Which of 16 crystals of four elements has a formation energy of −2.465 eV/atom, within 0.100 eV/atom? The formation energy is calculated with r2SCAN in the unnamed code, one candidate at a time.

We begin from earlier calculations, which give the following volume per atom for the candidates.

| candidate | volume per atom (Å³) |
|---|---|
| YTiTa2O8 (C2) | 11.4 |
| GaGeSbTe4 (I-4m2) | 29.5 |
| HfTa2Nb2Ge5 (R3m) | 18.3 |
| Al2W2S5O3 (Imm2) | 15.4 |
| Cu2HgSnTe4 (I-42m) | 30.3 |
| SrCa5Li3Pt3 (Cm) | 28.5 |
| Zn3BeSeS3 (R3m) | 18.9 |
| MgZn3Bi2S (P4/mmm) | 25.7 |
| CdHgTeS (R3m) | 30.5 |
| AlGaIn4N6 (P3m1) | 14.0 |
| Ta2Al8NiCu (P4/mmm) | 18.6 |
| MnInNiRh (Pmmm) | 14.6 |
| Mg2CdWTe6 (Imm2) | 38.4 |
| Al2InBiAs2 (P3m1) | 27.5 |
| Al2Ga3InP6 (P1) | 21.2 |
| Ca2TiPbO6 (P4/mmm) | 13.1 |

For crystals of four elements, earlier results show that volume per atom and formation energy mostly rise together: a larger volume per atom usually means a higher formation energy. The choice follows from this. The first candidate is AlGaIn4N6, with a formation energy of −0.355 eV/atom. To bring the value down, we pick a crystal whose volume per atom is smaller: YTiTa2O8, at 11.4 Å³. The result is −3.278 eV/atom. The linear estimate from the last two results is a volume per atom of about 12.1 Å³. Of the crystals left, Ca2TiPbO6, at 13.1 Å³, is nearest, and it gives −2.468 eV/atom. This crystal meets the target of −2.465 eV/atom within the tolerance, so it is the one we wanted.